## Screening crystals that contain calcium for a given mean nearest-neighbour distance

Using PBEsol+D3(BJ) in GPAW, we calculate the mean nearest-neighbour distance of 15 crystals that contain calcium one by one until a value of 1.24 Å, within 0.02 Å, is found.

Below, each candidate is listed with its known mean atomic mass.

```
candidate         mean atomic mass (u)
SrCaAsCl (Pmmm)                   59.5
CaZn2P2 (P-3m1)                   46.6
SrCaAsI (Pmm2)                    82.4
BaCaIN (Pmm2)                     79.6
CaMg2Bi2 (P-3m1)                 101.3
Ca3BiN (Pm-3m)                    68.6
RbCaInP2 (P-4m2)                  60.5
CaSi2 (I4_1/amd)                  32.1
CaI2 (Pnnm)                       98.0
BaCaAsI (Pmm2)                    94.8
Ca2IN (R-3m)                      55.3
CaZn5 (P6/mmm)                    61.2
BaCa2Sb2 (P-3m1)                  92.2
CaCl2 (Pnnm)                      37.0
CaH2O2 (P-3m1)                    14.8
```

The choice of candidates follows a trend from earlier results for crystals that contain calcium: a higher mean atomic mass mostly comes with a larger mean nearest-neighbour distance.

We start with CaSi2, which gives 2.52 Å.

Being above the target, the result calls for a lower mean atomic mass. The next candidate, CaH2O2 at 14.8 u, gives 1.25 Å.

The search is thus complete after two runs, with this crystal as the result.